Locating a wanted minimum direct gap among crystals that contain tungsten

For 11 crystals that contain tungsten I look for a minimum direct gap of 3.91 eV, allowing 0.10 eV. The minimum direct gap is calculated in GPAW 26.7.0 with HSE06@PBE, one candidate after another. Before these calculations I relaxed the crystal structures with a different method, rVV10. The table below gives the known mean atomic mass of all candidates.

| candidate | mean atomic mass (u) |
|---|---|
| WMo3Te6Se2 (P3m1) | 116.27 |
| WMo3Se8 (P-6m2) | 91.95 |
| W2SeS3 (P3m1) | 90.47 |
| WTe2 (P6_3/mmc) | 146.35 |
| ZnWO4 (I4_1/a) | 52.20 |
| WMoSe4 (P-3m1) | 99.28 |
| WMoS4 (P-3m1) | 68.01 |
| WMo3O12 (Pm) | 41.48 |
| WMoTe3S (P3m1) | 115.77 |
| WO2 (P6_3/mmc) | 71.95 |
| WMoTe4 (Pmmn) | 131.70 |

The choice is guided by a trend seen earlier for crystals that contain tungsten. Where the mean atomic mass is higher, the minimum direct gap is mostly smaller.

WMoSe4 comes first and gives 1.79 eV.

That is too low, so I turn to a crystal with a lower mean atomic mass: ZnWO4, whose mean atomic mass is 52.20 u. It gives 3.95 eV.

This is the crystal I was looking for.